## Biaxial strain in the (10-10) plane as a route to a target in-plane stress in BaCeO2F2 (R3m)

Task: find the biaxial strain in the (10-10) plane that gives BaCeO2F2 (R3m) an in-plane stress of −0.9 GPa, within 0.1 GPa. The answer comes from PBE calculations done in VASP 6.6.1. The available settings are -1, -0.5, +0.5 and +1 %, and no others can be run.

Starting at +0.5 %, the calculation gives 0.5 GPa. So far the result is too high. It is known that more stretching needs more tensile stress. This points to −1 % as the next setting, which gives −0.9 GPa. This is within the tolerance. The search is complete.